Using VASP with PBE, the search determines the biaxial strain in the (001) plane at which the strain normal to the plane of Co3Ni2Si10 (C2/m) equals −1.2 %, within a tolerance of 0.2 %. Runs are possible only at the following settings: -2.4, -1.2, +1.2 and +2.4 %.

A first calculation at −1.2 % yields 1.3 %. The latest result is too high. The next setting is taken from the side indicated by the fact that a crystal that is stretched in a plane usually gets thinner across it, so the search proceeds to +1.2 %, where the value is −1.2 %. Since the result falls inside the tolerance, the search is complete after two runs.